This brief looks among 8 crystals that contain silicon for one with an elastic constant C12 of 71.47 GPa, with a tolerance of 3.00 GPa. Runs use PBE in CP2K 2026.2, one candidate at a time. The table below lists the mean nearest-neighbour distance of every candidate, taken from earlier calculations.

<table>
<tr><th>candidate</th><th>structure</th><th>mean nearest-neighbour distance (Å)</th></tr>
<tr><td>SiGe5N8</td><td>F-43m</td><td>1.909</td></tr>
<tr><td>SiPbO4</td><td>F-43m</td><td>1.692</td></tr>
<tr><td>CaSi2</td><td>P6/mmm</td><td>2.622</td></tr>
<tr><td>YNi2Si2</td><td>I4/mmm</td><td>2.460</td></tr>
<tr><td>CoPt2Si6</td><td>I4/mmm</td><td>2.417</td></tr>
<tr><td>WSiC2</td><td>P6_3mc</td><td>1.939</td></tr>
<tr><td>ZrSiSe</td><td>P4/nmm</td><td>2.705</td></tr>
<tr><td>YPd2Si2</td><td>I4/mmm</td><td>2.551</td></tr>
</table>

For crystals that contain silicon, earlier results show mean nearest-neighbour distance and elastic constant C12 mostly moving in opposite directions: a larger mean nearest-neighbour distance usually means a lower elastic constant C12. I pick candidates accordingly. I start with SiGe5N8, which gives 140.27 GPa. Above the target, so the next candidate should have a larger mean nearest-neighbour distance. ZrSiSe, at 2.705 Å, gives 57.49 GPa. The linear estimate from the last two runs is a mean nearest-neighbour distance near 2.571 Å. The closest remaining candidate is YPd2Si2, at 2.551 Å. It gives 69.63 GPa. This is the crystal I was looking for, so the search ends here.